Here is the search for a formation energy of -3.14 eV/atom, within 0.02 eV/atom, among 12 crystals that contain gallium. The formation energy was calculated for one candidate at a time, with PBEsol in Quantum ESPRESSO.

Here are the candidates with their mean atomic mass, which we already know:

| candidate | mean atomic mass (u) |
|---|---|
| GaInTe2 (Pmn2_1) | 109.9 |
| Al3Ga2Sb2As3 (Cm) | 68.9 |
| AlGa3In2N6 (P31m) | 45.8 |
| Ga3CuAsPTe2 (I2_12_12_1) | 79.2 |
| Al2GaIn2N5 (Cm) | 42.3 |
| Ga6As4PN (Pmm2) | 63.6 |
| Mg4GaRe (F-43m) | 58.9 |
| Y2ScGaO6 (R3) | 38.8 |
| AlGa7N8 (P3m1) | 39.2 |
| Zn2GaCuS4 (I-42m) | 49.0 |
| AlGa2AsP2 (I-4m2) | 50.5 |
| AlGa7Sb8 (P3m1) | 93.1 |

Past results for crystals that contain gallium show the mean atomic mass and formation energy rising together for the most part, with a higher mean atomic mass generally meaning a higher formation energy. That shaped the order of the search. For AlGa2AsP2, the first candidate, the formation energy came out as -0.42 eV/atom. Since the result is above the target, I picked Y2ScGaO6, whose mean atomic mass is lower, at 38.8 u. It came out at -3.13 eV/atom. So the answer is Y2ScGaO6, at -3.13 eV/atom, found in two runs.